## Strain along [001] under uniaxial stress as a control on the mean nearest-neighbour distance of CdTe (zinc blende)

Using PBEsol in GPAW 26.7.0, we look for the strain along [001] under uniaxial stress that brings the mean nearest-neighbour distance of CdTe (zinc blende) to 2.810 Å, allowing a tolerance of 0.001 Å. No settings other than 0, +1.2, +2.4 and +3.6 % were considered in the runs.

At 0 %, the initial run returns 2.802 Å.
The current value is too low, and the physics offers a clear guide here: stretching a crystal usually moves its atoms apart. Following this, the search turns to +2.4 %, where the value is 2.807 Å.
A linear estimate from the last two results places the target near +3.8 %. We therefore run at +3.6 %, the closest available setting, and obtain 2.810 Å.
That result is close enough to the target, so no further runs are needed. In total the search took three runs.